Calculations with rVV10 in the unnamed code are used to determine the biaxial strain in the (0001) plane at which WMoTe2Se2 (P3m1) attains a band gap of 0.37 eV, to within 0.02 eV. It should be kept in mind that the available settings are restricted to 0, +0.75, +1.5 and +2.25 %, and no calculation can be performed between or beyond them.

A first calculation at 0 % yields 0.49 eV. The search began at an end of the available settings, where the result proved too high. With every remaining option on the opposite side, the natural next step was +1.5 %, and it produced 0.28 eV. On a linear estimate based on the last two runs the target lies at roughly +0.86 %. Of the settings available, +0.75 % comes closest, and there the result is 0.38 eV. The result falls within the tolerance of the target, and the search is complete after three runs.